### Matching a target effective hole mass among crystals that contain gallium

Among 12 crystals that contain gallium, which one reaches an effective hole mass of 1.1 mₑ, within 0.1 mₑ? Calculations with r2SCAN+rVV10 in VASP go through them one at a time. From previous calculations, the band gap of every candidate is known. The table lists them.

```
candidate  structure  band gap (eV)
Ga5BN6         P-62m            2.2
GaB2N3          Fmm2            3.3
Al2GaAs3        Imm2            1.7
Ga2BN3          Amm2            2.8
GaBP2          P-4m2            0.6
GaN         wurtzite            2.3
GaB2PN2         Amm2            1.2
GaBN2          P-62m            2.8
GaInS2         P-3m1            1.5
ScGaTeSe2        R3m            0.4
Na2AlGaS4        I-4            3.8
LuYGaN3         Imm2            1.5
```

The choice is guided by a trend seen earlier for crystals that contain gallium: those with a larger band gap tend to have a larger effective hole mass. The search opens with GaInS2, and the result is 0.4 mₑ. That is too low, so a crystal with a larger band gap is next: GaN, whose band gap is 2.3 eV. It gives 0.4 mₑ. Below target. Next is GaB2N3, chosen for its larger band gap (3.3 eV), and it gives 1.1 mₑ. This is the crystal we were looking for, found after three runs.